**Search for the pressure that gives HfTiMo2O8 (P2/m) a target lattice parameter a**

At which pressure does HfTiMo2O8 (P2/m) have a lattice parameter a of 4.6489 Å? A deviation of up to 0.0030 Å is accepted. The search uses PBEsol calculations run in the unnamed code. Only the settings 0, 2.5, 5 and 7.5 GPa are available for runs.

The first run is made at 0 GPa. It gives 4.6755 Å. The current value is too high. It is known that pressure usually shortens the lattice parameters. The next setting is chosen on that basis. The run uses 5 GPa. It gives 4.6395 Å. Between 0 GPa and 5 GPa the result crosses the target. The run at 2.5 GPa falls in this interval. It yields 4.6567 Å. The search ends without a match. The target, 4.6489 Å, falls between the results for 2.5 GPa and 5 GPa. These two settings are adjacent. Neither lies within the tolerance. The best result is 4.6567 Å, obtained with 2.5 GPa. Interpolating linearly gives about 3.6 GPa.

All runs from this protocol are collected in the following table. They appear in the order of execution.

```
pressure (GPa),a (Å)
0,4.6755
5,4.6395
2.5,4.6567
```